You wanted to know which of the 15 crystals that contain oxygen has a minimum direct gap of 1.627 eV, within 0.100 eV. Since the minimum direct gap has to be calculated for one candidate at a time, I ran them one after another with PBEsol in VASP 6.6.1.

The following table gives the mean nearest-neighbour distance of all the candidates, as found in earlier calculations.

| candidate | structure | mean nearest-neighbour distance (Å) |
|---|---|---|
| Yb2SO | P4/mmm | 2.60 |
| TaBi2PO8 | P2/c | 1.81 |
| Mg4SiGeO8 | P3m1 | 1.81 |
| Y2O3 | P4_2/mcm | 2.23 |
| Ba3SeO2 | I4/mmm | 2.71 |
| ZnGa2In2CdO8 | Pm | 2.01 |
| Li2SeO4 | Cmcm | 1.76 |
| BaCa2Sn3O9 | P4/mmm | 2.19 |
| Hf3TiO8 | P2/m | 2.02 |
| K2CO3 | C2/c | 1.77 |
| GeTeO4 | Cmmm | 1.96 |
| Cs2CdS2O6 | R-3m | 1.90 |
| Al2MoO6 | P-31m | 1.90 |
| Ba2SnPbO6 | I4/m | 2.22 |
| NaNbO3 | P4/mbm | 2.08 |

In earlier results for crystals that contain oxygen, the ones with a larger mean nearest-neighbour distance mostly have a smaller minimum direct gap, so I picked candidates with that in mind.

My first choice was Ba2SnPbO6, and its minimum direct gap turned out to be 0.477 eV.

This was too low, which called for a smaller mean nearest-neighbour distance. I chose GeTeO4 at 1.96 Å, and the result was 1.626 eV.

This is therefore the crystal the search was meant to find, reached after two runs.